We have 8 crystals of three elements. We want one with an effective hole mass of 0.31 mₑ, give or take 0.03 mₑ. Each candidate is calculated in turn, using LDA in FLEUR MaX-R8.1. Keep in mind where the structures come from. They were relaxed earlier with r2SCAN+rVV10. Each candidate's band gap is known from earlier calculations. The table lists them.

```
candidate,structure,band gap (eV)
MgSnS2,P4/nmm,0.518
As2Te2Se,R-3m,0.333
Ge2Bi2Se5,P-3m1,0.335
Ge2OF2,C2/m,3.032
CdSnO2,P4/nmm,0.904
Ge2Sb2S5,P-3m1,0.347
ZnSnO2,P4mm,1.441
Sc4GeTe7,P-3m1,0.428
```

For crystals of three elements, past results show a trend. When the band gap is larger, the effective hole mass is mostly larger as well. We let this guide the search.

The first candidate is Ge2Bi2Se5. Its effective hole mass comes out at 0.23 mₑ. Since the value is too low, a crystal with a larger band gap is chosen next. This is MgSnS2, with 0.518 eV, and it gives 1.09 mₑ. Fit a straight line to the last two points. The target falls at a band gap of roughly 0.352 eV. We pick Ge2Sb2S5 (0.347 eV), the nearest one left. We get 0.29 mₑ. So this is the crystal that matches the target of 0.31 mₑ. The search ends.